The question was at which strain along [100] under uniaxial stress the volume per atom of SiO2 (rutile) reached 7.652 Å³, within 0.005 Å³. We answered it with PET-OMAD-S+D3(BJ) calculations in UPET 0.3.1. We could run the calculations at -3, -2, -1 and 0 % and at no other settings.

A first run at −1 % came out at 7.726 Å³.
So far the result was too high. It is known that stretching a crystal usually gives it more volume. That pointed to −3 % as the next setting. The run gave 7.651 Å³.
This lay within the tolerance of the target, so we stopped.